At which number of layers does the minimum direct gap of GeSe (Pnma) reach 1.01 eV, within 0.01 eV? Calculations with rVV10 in Quantum ESPRESSO 7.5 answer this. Runs are possible only at 1, 2, 3 and 4 layers.

We start at 4 layers. The result is 0.96 eV. The first run sat at the edge of the available settings. Its value came out too low. All remaining candidates lie on one side, and 2 layers is next. It yields 1.07 eV. Since the target falls between the results at 2 layers and 4 layers, 3 layers comes next. There the value is 1.01 eV. The result lies within the tolerance. No further runs are needed.